## Finding the pressure that gives Zr2TiPb3O9 (Cmmm) a chosen lattice parameter c

Using PET-OMAD-S in UPET 0.3.1, we look for the pressure that brings the lattice parameter c of Zr2TiPb3O9 (Cmmm) to 3.9597 Å, within 0.0040 Å. The set of allowed settings is limited to 0, 3, 6 and 12 GPa.

A first calculation at 0 GPa yields 4.0497 Å. To correct a value that is too high, we use the fact that pressure usually shortens the lattice parameters. This leads to 3 GPa, and the run gives 4.0247 Å. From the last two runs, a linear estimate gives about 10.8 GPa. The run at 12 GPa, the nearest setting available, yields 3.9599 Å. This meets the tolerance, and the search finishes.